**Target Poisson's ratio of GaSb (zinc blende): scan in share of Ga replaced by In**

This section finds the share of Ga replaced by In giving GaSb (zinc blende) a Poisson's ratio of 0.279, within 0.002, using PBEsol calculations in VASP 6.6.1. No runs are provided outside the set 0, 25, 50, 75 and 100 %.

Run 1: 25 %, result 0.268. The value is below the target, and the direction of change is not yet known. A second run at 75 % gives 0.287.

A linear estimate based on the last two runs gives 54 %. The closest available setting is 50 %. It yields 0.279. This is within the tolerance, and the search ends.